Which of 13 crystals that contain silicon has a Young's modulus of 56.77 GPa, within 6.00 GPa? The Young's modulus is calculated for one candidate at a time with r2SCAN+rVV10 in the unnamed code. Earlier calculations give the volume per atom of each candidate. They are listed below.

| candidate | structure | volume per atom (Å³) |
|---|---|---|
| Si3Ge2SnC6 | P-62m | 15.64 |
| SiPbS4 | P-4m2 | 23.83 |
| SiGe3 | P-4m2 | 21.85 |
| SiGeS4 | P-4m2 | 21.52 |
| SiPbO3 | Cmcm | 11.02 |
| SiSnS4 | P-4m2 | 23.28 |
| TiSiS4 | P-4m2 | 22.12 |
| Y2Si2O7 | P2_1/m | 12.72 |
| MgSiAsP | I2_12_12_1 | 21.91 |
| Ba2SiN2Cl2 | C2/m | 25.83 |
| MgSiO3 | R3c | 8.32 |
| Sr2SiN2Cl2 | C2/m | 22.38 |
| BaSr3Si8 | R32 | 23.64 |

For crystals that contain silicon, the Young's modulus mostly falls as the volume per atom rises. Earlier results show this. The choice of the next candidate follows it.

The first candidate is Y2Si2O7. Its Young's modulus comes out at 161.38 GPa. Above the target. The search turns to SiGeS4, whose volume per atom is 21.52 Å³, a larger value. Its result is 52.69 GPa. That is close enough to 56.77 GPa. This crystal is the one looked for.